# Finding the biaxial strain in the (001) plane that gives Cu (fcc) the wanted volume per atom

The question was which biaxial strain in the (001) plane brings the volume per atom of Cu (fcc) to 11.30 Å³, give or take 0.01 Å³. I answered it with r2SCAN runs in the unnamed plane-wave code. Keep in mind that the settings are limited to -2.25, -1.5, -0.75 and 0 %.

The starting point was 0 %, which gave 11.42 Å³.

The value is too high. From physics, stretching a crystal usually gives it more volume. So the next run uses -1.5 %. The result is 11.30 Å³. This lies within the tolerance of the target. The search took two runs.